The aim was to find the biaxial strain in the (0001) plane at which W6Mo (R-3) has a density of 16.963 g/cm³, to within 0.070 g/cm³, using r2SCAN calculations in VASP. The available runs are restricted to 0, +1.5, +3 and +4.5 %, and intermediate settings were not computed.

A first calculation at +3 % yields 17.182 g/cm³. It is known that stretching a crystal usually lowers its density. As the value so far is too high, the search turned to +4.5 %, where the result was 16.841 g/cm³. None of the available settings gives a result within the tolerance of the target. The target, 16.963 g/cm³, sits between the results at the adjacent settings +3 % and +4.5 %. The closer one is +4.5 %, at 16.841 g/cm³, and linear interpolation places the target at roughly +4.0 %.